## Tuning the minimum direct gap of WMoO6 (Pmm2) by biaxial strain in the (010) plane

The question is which biaxial strain in the (010) plane gives WMoO6 (Pmm2) a minimum direct gap of 0.759 eV, allowing 0.004 eV. It is settled by PBE calculations in VASP. Runs exist for 0, +0.5, +1 and +1.5 % only.

At 0 %, the starting point, the result is 0.704 eV.

Too low a value at the very first setting, which lies at one end of the range, leaves settings on one side only. Of these, +0.5 % is tried next and gives 0.732 eV.

The last two runs, joined by a straight line, point to roughly +0.98 %. +1 % is the closest setting available and yields 0.760 eV.

Here the result is close enough to 0.759 eV to fall within the tolerance, which ends the search.

The table below gives every run in the sequence in which it was performed.

| strain (%) | minimum direct gap (eV) |
|---|---|
| 0 | 0.704 |
| 0.5 | 0.732 |
| 1 | 0.760 |